### Screening films that contain gallium for a specified ionisation energy

One candidate at a time, the ionisation energy of 13 films that contain gallium is calculated with r2SCAN in VASP until one comes to 5.6 eV, within 0.1 eV. Structure relaxation was done separately, with PBEsol, before these calculations. Candidates and their band gap, from prior calculations:

| candidate | crystal structure | film | band gap (eV) |
|---|---|---|---|
| NbGaO4(001) | C2/m | 6.3 Å | 4.2 |
| AlGaPN(11-20) | P3m1 | 3.5 Å | 2.8 |
| GaIn4Sb5(100) | Imm2 | 4.6 Å | 1.3 |
| Ga4InSbAs4(11-20) | R3m | 6.2 Å | 0.4 |
| Ga3SbAs2(100) | I-4m2 | 10.3 Å | 0.8 |
| Al2Ga3P5(11-20) | R3m | 3.9 Å | 2.3 |
| Sc2Al5Ga3N10(11-20) | – | 8 Å, Sc at the surface | 2.7 |
| AgGaS2(110) | I-42d | 8.0 Å | 2.2 |
| LiGaO2(001) | I4_1/amd | 10.7 Å | 2.2 |
| Ga2BSb2As(100) | Imm2 | 4.0 Å | 1.1 |
| AlGa4As5(100) | I-4 | 13.5 Å | 1.0 |
| AlGa4As3P2(11-20) | R3m | 7.9 Å | 1.3 |
| Ga4InP5(11-20) | R3m | 7.8 Å | 1.5 |

Trend from earlier results, limited to films that contain gallium: larger band gap, mostly higher ionisation energy. Candidates are picked accordingly. For Al2Ga3P5(11-20), the first candidate, the ionisation energy comes out as 6.0 eV. Too high. The next choice is GaIn4Sb5(100), whose band gap is smaller at 1.3 eV. It yields 5.0 eV. The result falls short of the target. Next is a crystal with a larger band gap, AgGaS2(110) (2.2 eV), which gives 6.2 eV. From the last two points, a linear estimate points to a band gap of roughly 1.7 eV. Ga4InP5(11-20), with 1.5 eV, is the nearest candidate left. Its result is 5.6 eV. This is the crystal that was looked for, after four runs.